Which value of the biaxial strain in the (100) plane brings AlGaO3 (Cm) to the wanted volume per atom

My goal was a volume per atom of 10.033 Å³ for AlGaO3 (Cm), within 0.010 Å³, by adjusting the biaxial strain in the (100) plane. I did the calculations in VASP 6.6.1 at the PBEsol level. The settings available to me are -0.75, 0, +0.75 and +1.5 %, and nothing in between.

I began with 0 %, which gave 10.000 Å³. The last result was too low, and since stretching a crystal usually gives it more volume, +0.75 % was the sensible next setting. That run gave 10.061 Å³. I ended without a setting that works. 0 % and +0.75 % are adjacent settings whose results bracket 10.033 Å³, yet both miss the tolerance. +0.75 % comes closest at 10.061 Å³, and interpolating linearly puts the target near +0.41 %.